Which of 13 gallium-doped crystals has a maximum gap near the Fermi level of 3.2 eV, to within 0.1 eV? The maximum gap near the Fermi level is calculated for one candidate after another with PBEsol in VASP. Each candidate's distance to the site's neighbours, taken from earlier calculations, appears in the following table.

| candidate | crystal structure | defect | mean distance to neighbours (Å) |
|---|---|---|---|
| YSc2InN4 | Pmmm | Ga-doped, cell of 32 atoms | 2.2168 |
| ZrTi3O8 | Pm | Ga-doped, cell of 24 atoms | 1.9269 |
| CdGeO3 | R-3c | Ga-doped, cell of 40 atoms | 1.9873 |
| AlInCdO4 | Imma | Ga-doped, cell of 28 atoms | 1.9575 |
| Cd4Se3S | P-43m | Ga-doped, cell of 32 atoms | 2.4381 |
| BaAl2Sb2O7 | R32 | Ga-doped, cell of 48 atoms | 1.8369 |
| LiNbO3 | R3c | Ga-doped, cell of 40 atoms | 1.9798 |
| GeO2 | P4_2/mnm | Ga-doped, cell of 24 atoms | 1.9521 |
| Zn2CdHgTe4 | I-4 | Ga-doped, cell of 32 atoms | 2.7746 |
| Al2In3As4P | R3m | Ga-doped, cell of 30 atoms | 2.4981 |
| Si7Ge | R3m | Ga-doped, cell of 32 atoms | 2.3776 |
| Si2GeSnO8 | Immm | Ga-doped, cell of 48 atoms | 1.9447 |
| Al5InN6 | Cm | Ga-doped, cell of 24 atoms | 1.9781 |

Guiding the choice is a rule from earlier results for gallium-doped crystals: as distance to the site's neighbours rises, maximum gap near the Fermi level mostly falls.

A first calculation on Ga-doped Si2GeSnO8 yields 2.6 eV. The value lies below the target. A candidate with a smaller distance to the site's neighbours is needed. Ga-doped BaAl2Sb2O7, at 1.8369 Å, gives 3.2 eV. This crystal is the one that was looked for, and the search ends here.